This part concerns KTaO3 (cubic perovskite). Using LDA calculations in the unnamed plane-wave code, I search for the isotropic strain at which its band gap is 1.98 eV, give or take 0.01 eV. I can only run calculations at the following settings: 0, +0.6, +1.2, +1.8, +2.4 and +3 %.

My first calculation was at 0 %. The result is 2.13 eV. Since the first value, taken at one end of the available settings, was too high, the remaining candidates all lie on a single side. Next comes +0.6 %, and it gives 2.09 eV. From a straight line through the two most recent points, the target should be near +2.25 %. Running at +2.4 %, the closest available setting, gives 1.98 eV. Since this is within the tolerance, no further runs were needed.